Here the aim was a maximum atomic spin moment of 2.80 μB, within 0.04 μB, among 9 crystals that contain mercury. Each candidate was calculated in turn at the PBE level in FLEUR MaX-R8.1.

Earlier calculations provide the density of states near the Fermi level for every candidate, as given below.

| candidate | structure | DOS within 0.2 eV of the Fermi level (states/eV per atom) |
|---|---|---|
| CdCo2Hg | Heusler | 1.96 |
| Mn2Hg2Te3Se | P3m1 | 0.38 |
| Mn6Hg2CN | P4/mmm | 0.67 |
| GdCdHgPt | F-43m | 0.60 |
| Mn2Co4HgGe | R-3m | 0.77 |
| Mn2CdHg | Heusler | 0.57 |
| CdFe2Hg | Heusler | 1.85 |
| Mn2HgIr4Ge | R-3m | 0.60 |
| MnCuHg2 | P4/mmm | 0.60 |

Guided by earlier results for crystals that contain mercury, candidates were chosen on the basis that a higher density of states near the Fermi level mostly goes with a smaller maximum atomic spin moment among them. Starting with Mn2Co4HgGe, we obtain a maximum atomic spin moment of 2.92 μB. With the value above the target, we turned to CdFe2Hg, whose density of states near the Fermi level is higher at 1.85 states/eV per atom, giving 2.81 μB. Since its value matches the target of 2.80 μB within the tolerance, this crystal is the one that was looked for.